**The formation energy of crystals that contain hafnium and the search for a match**

The task is to find which of 11 crystals that contain hafnium has a formation energy of −0.7841 eV/atom, give or take 0.0900 eV/atom. Each candidate is calculated in turn with MACE-MPA-0, using MACE.

Previous calculations have established the mean nearest-neighbour distance of every candidate. These values are collected in the following table.

| candidate | mean nearest-neighbour distance (Å) |
|---|---|
| Hf2W (Fmmm) | 2.7910 |
| Hf2W3N5 (I4/mmm) | 2.1690 |
| HfPt7Si8 (Pm) | 2.4491 |
| HfGeSn2O8 (Immm) | 1.9906 |
| MgHfO3 (C2/m) | 1.9822 |
| CaHfS3 (Pnma) | 2.5726 |
| HfSi2GeO8 (Pm) | 1.8466 |
| HfGaNi2As (I4mm) | 2.4519 |
| Hf3TiS8 (P-4m2) | 2.4966 |
| Hf3VN4 (Cmmm) | 2.2269 |
| MgHfCu2S4 (P-3m1) | 2.2287 |

For crystals that contain hafnium, earlier results suggest a useful rule: where the mean nearest-neighbour distance is larger, the formation energy is mostly higher too. This helps decide which candidate to try.

The first candidate is HfPt7Si8, whose formation energy comes out at −0.6353 eV/atom.

The result is above the target. Turning to a crystal with a smaller mean nearest-neighbour distance, we pick MgHfCu2S4 (2.2287 Å) and get −0.7902 eV/atom.

That result lies within the tolerance, which makes this crystal the one being sought. The search ends after two runs.